We search 11 single layers for an ionisation energy of 6.5 eV, within 0.1 eV, calculating one candidate at a time with PBEsol in SIESTA.

The next table collects the band gap for each candidate, as found in earlier calculations.

\begin{tabular}{lr}
\hline
candidate & band gap (eV) \\
\hline
CaCdCl4 & 4.303 \\
ZrPtS4 & 1.112 \\
HfSnS4 & 0.220 \\
CdF2 & 3.913 \\
Hf2TiSe6 & 0.000 \\
GeBiSbTe2Se2 & 0.908 \\
BiIO & 1.453 \\
CaZnCl4 & 4.451 \\
GaS & 2.561 \\
CaHgCl4 & 3.001 \\
LiAlCl4 & 4.568 \\
\hline
\end{tabular}

Earlier results on single layers point to a trend: where the band gap is larger, the ionisation energy is mostly higher. This trend guides the choice.

First we calculate Hf2TiSe6, which gives an ionisation energy of 5.3 eV. The value is too low. Next comes BiIO, whose band gap of 1.453 eV is larger, and it gives 6.5 eV. The result lies within the tolerance of the target, which makes this the crystal we seek.